We determine the biaxial strain in the (0001) plane for which the volume per atom of GaCuS2 (R-3m) comes to 14.98 Å³, within 0.05 Å³, by a sequence of calculations with PBEsol in VASP. At settings other than -3, -1.5, 0, +1.5 and +3 %, no runs could be done.

At 0 %, the first calculation yields 15.20 Å³. The current result is too high, and stretching a crystal usually gives it more volume. This fixes the side on which the next setting is chosen. At -3 % the calculation gives 14.69 Å³. A straight line through the last two runs reaches the target at about -1.3 %. The nearest available setting is -1.5 %, which gives 14.95 Å³. With this value the tolerance is met, and the search is complete.

The following table records each run in the sequence in which it was made.

```
strain (%)  volume per atom (Å³)
0                          15.20
-3                         14.69
-1.5                       14.95
```